# Crystals that contain potassium screened for a given minimum direct gap

The question was which of 9 crystals that contain potassium would give a minimum direct gap of 4.2 eV, with a tolerance of 0.2 eV. Candidates were calculated one after the other with r2SCAN+D3(BJ) in GPAW. The crystal structures had been relaxed beforehand with r2SCAN. The mean atomic mass of each candidate was already known and is listed below.

| candidate | mean atomic mass (u) |
|---|---|
| KN3 (R-3m) | 20 |
| K6ZnS4 (P6_3mc) | 39 |
| K2TeOF4 (Cmcm) | 37 |
| KSnI3 (cubic perovskite) | 108 |
| KCdI3 (cubic perovskite) | 106 |
| KClF4 (I4/mcm) | 25 |
| K3P (Fm-3m) | 37 |
| K2GeSnCl6 (Pm) | 48 |
| KGeI3 (cubic perovskite) | 98 |

For crystals that contain potassium, earlier results had shown that the mean atomic mass and the minimum direct gap mostly moved in opposite directions, with a higher mean atomic mass giving a smaller minimum direct gap. We relied on this when choosing.

1. We started with KGeI3, which gave 0.5 eV.
2. The value fell short of the target, so the search turned to a crystal with a lower mean atomic mass, KClF4 at 25 u. The result was 4.1 eV.

This was the crystal in question, found after two runs.